For Ba2SrCaTi4O12 (I4/mmm), the biaxial strain in the (110) plane is varied until the volume per atom is 12.122 Å³ within 0.020 Å³. All runs use PBEsol in VASP. Calculations can be run at -3, -2, -1 and 0 % only.

The search starts at -3 %, with a result of 11.625 Å³. The value so far is too low. Since stretching a crystal usually gives it more volume, the next run uses -2 %, which gives 11.790 Å³.

A linear estimate through the last two results gives about 0.0 %. Nearest available is 0 %: 12.123 Å³. This is within the tolerance. The search is complete after three runs.